Which of 11 films with (010) faces has an ionisation energy of 5.40 eV, within 0.10 eV? I calculate the ionisation energy one candidate at a time with PBEsol in VASP. Earlier calculations supply the following mean nearest-neighbour distances for the candidates.

| candidate | crystal structure | film | mean nearest-neighbour distance (Å) |
|---|---|---|---|
| Al2GaInS6(010) | Cm | 5.5 Å | 2.25 |
| KCSN(010) | Pbcm | 13.1 Å | 1.71 |
| AlIn2Sb2As(010) | Imm2 | 6.6 Å | 2.66 |
| AlGa2In2P5(010) | Cm | 7.9 Å | 2.37 |
| Cd3TeSeS(010) | Cm | 6.5 Å | 2.56 |
| MgZnO2(010) | C2/m | 6.0 Å | 1.99 |
| CaMgSi(010) | Pnma | 11.0 Å | 2.78 |
| Ga4InSb4P(010) | Cm | 8.6 Å | 2.54 |
| Al2In3SbP4(010) | Cm | 8.2 Å | 2.45 |
| Ge2SnN4(010) | P2_1/m | 6.4 Å | 1.82 |
| Sc3AlN4(010) | C2/m | 7.7 Å | 2.04 |

I rely on a trend from earlier results for films with (010) faces: those whose mean nearest-neighbour distance is larger mostly have an ionisation energy that is lower. First, Al2GaInS6(010): 6.06 eV. Too high. I pick Ga4InSb4P(010), with a larger mean nearest-neighbour distance of 2.54 Å, and get 4.67 eV. A straight line through the last two results puts the target at a mean nearest-neighbour distance of about 2.39 Å. Of those left, AlGa2In2P5(010) comes nearest (2.37 Å), and it gives 5.40 eV. This crystal meets the target, which ends the search after three runs.